## Target mean nearest-neighbour distance of Nb2C (Pnma): determination of the thickness of a film with (100) faces

At which thickness of a film with (100) faces does the mean nearest-neighbour distance of Nb2C (Pnma) reach 2.1433 Å, within 0.0020 Å? Calculations with PBEsol in GPAW answer this. The choice of setting is restricted to 5.4, 10.9, 16.3 and 21.7 Å.

The first run, at 21.7 Å, gives 2.1481 Å. Since the first run, at an extreme setting, came out too high, only the settings on one side remain. Setting 10.9 Å follows and gives 2.1330 Å. The target lies between the results at 10.9 Å and 21.7 Å, so the next run is at 16.3 Å, between them. It gives 2.1431 Å. The target 2.1433 Å is met within the tolerance, which ends the search after three runs.